We want to find the biaxial strain in the (0001) plane that brings the volume per atom of Si3Ge3N8 (R3) to 10.509 Å³, within 0.030 Å³. The volume per atom is calculated with PET-MAD-S 1.6, using UPET 0.3.1. Only the settings -1.6, -0.8, 0, +0.8 and +1.6 % can be used for the calculations.

The first run, at 0 %, gives 10.357 Å³.

With the result too low, the choice of the next setting follows from the fact that stretching a crystal usually gives it more volume. Running +0.8 % gives 10.489 Å³.

The value falls within the tolerance of the target, which completes the search in two runs.